To find a band gap of 2.3 eV, within 0.1 eV, among 8 crystals that contain gallium, we evaluate the candidates one at a time with LDA in GPAW 26.7.0. Before these calculations, the crystal structures had been relaxed with r2SCAN.

The known mean atomic mass of the candidates is collected in the following table.

| candidate | structure | mean atomic mass (u) |
|---|---|---|
| GaAlN2 | Pmc2_1 | 31 |
| Ga3Sb2As | I-4m2 | 88 |
| Ga3InSb4 | P-43m | 101 |
| ScGaN2 | R-3m | 36 |
| AlGaIn2P4 | P-4m2 | 56 |
| Al3GaSe4 | I-42m | 58 |
| Al4Ga2As3P3 | Pm | 47 |
| BeGa2P2S | P-6m2 | 40 |

The search draws on a trend among crystals that contain gallium: in earlier results, those with a higher mean atomic mass mostly show a smaller band gap.

1. We begin with Ga3Sb2As and obtain 0.0 eV.
2. That is too low, so the next candidate has a lower mean atomic mass: ScGaN2, at 36 u. It gives 1.3 eV.
3. Too low, so we pick a crystal with a lower mean atomic mass. The choice is GaAlN2, at 31 u, which gives 3.1 eV.

No untried candidate has a mean atomic mass between 31 u and 36 u, the range in which the results so far and the guiding rule place the wanted crystal. The search therefore ends here, after three runs. It comes closest to the target of 2.3 eV with GaAlN2, at 3.1 eV.